For HfC (rock salt), we look for the biaxial strain in the (001) plane that gives a density of 13.05 g/cm³, accepting a deviation of 0.04 g/cm³. The runs are done with GPAW 26.7.0 at the PBE level. The runs can only be carried out at the following settings: -3, -2, -1 and 0 %.

The starting point is 0 %, with a result of 12.53 g/cm³. Known from physics: stretching a crystal usually lowers its density. With the current value too low, the search moves to -2 % and obtains 12.94 g/cm³.

The last two runs, joined by a straight line, point to roughly -2.5 %. At -3 %, the nearest setting available, the result is 13.15 g/cm³. No available setting meets the tolerance. The target of 13.05 g/cm³ falls between the results for the neighbouring settings -3 % and -2 %, yet both miss it by too much. Closest is -3 %, which gave 13.15 g/cm³. Interpolating linearly between the two results, the target would be reached at about -2.5 %.